# A search for a wanted elastic constant C11 among crystals of space group R-3

The question is which of 13 crystals of space group R-3 has an elastic constant C11 of 189.83 GPa, within 5.00 GPa. The elastic constant C11 is calculated for one candidate at a time, with CHGNet 0.3.0 in the chgnet package.

We already have the volume per atom of each candidate from earlier calculations. The values are as follows.

```
candidate  volume per atom (Å³)
LiNbO3                    11.69
Li2NbSbO6                 10.98
La2FeBiO6                 14.81
Li2NbBiO6                 11.83
Mn3SeO6                   11.82
Ga2O3                     10.60
Lu2O3                     14.44
NaSbO3                    13.57
KSbO3                     16.08
Li2TaSbO6                 10.88
TiNiO3                    10.38
Li2TaNbO6                 11.08
La2YAlO6                  13.34
```

Within crystals of space group R-3, crystals with a larger volume per atom mostly show a lower elastic constant C11. This comes from earlier results. It guides which candidate we try.

1. The first crystal tried is TiNiO3. The result is 245.56 GPa.
2. This result is too high. A crystal with a larger volume per atom is tried next. That is Mn3SeO6, with a volume per atom of 11.82 Å³. It gives 188.68 GPa.

The result lies within the tolerance. So this is the crystal sought.